Goal: find, among 11 crystals that contain niobium, a crystal with a formation energy of -0.238 eV/atom, within 0.050 eV/atom. We run PET-MAD-S 1.6 in UPET 0.3.1 on one candidate at a time.

Here is the volume per atom of each candidate, from earlier calculations:

| candidate | volume per atom (Å³) |
|---|---|
| Nb6AlSn (Pm-3) | 18.2 |
| HfNbVN3 (Imm2) | 10.5 |
| TiTaNbAl5 (P4/mmm) | 16.4 |
| HfNb2N3 (C2/m) | 11.1 |
| ZrHfNbN3 (P3m1) | 11.6 |
| TiNbC2 (P4/mmm) | 10.8 |
| Zr2Nb2CN3 (R-3m) | 11.7 |
| Ta3Nb3Ga2 (Pmm2) | 17.3 |
| Ti2NbAl3 (P-3m1) | 16.2 |
| NbPd (P4/nmm) | 16.6 |
| Ti2TaNbN4 (P2/m) | 10.1 |

Here's a helpful pattern: among crystals that contain niobium, the volume per atom and the formation energy tend to rise together. A larger volume per atom mostly means a higher formation energy.

The first candidate is TiTaNbAl5, which gives -0.348 eV/atom.

Too low. Next is Ta3Nb3Ga2, whose volume per atom is larger at 17.3 Å³, and it gives -0.214 eV/atom.

This one meets the target of -0.238 eV/atom within the tolerance, which makes it the crystal we were after.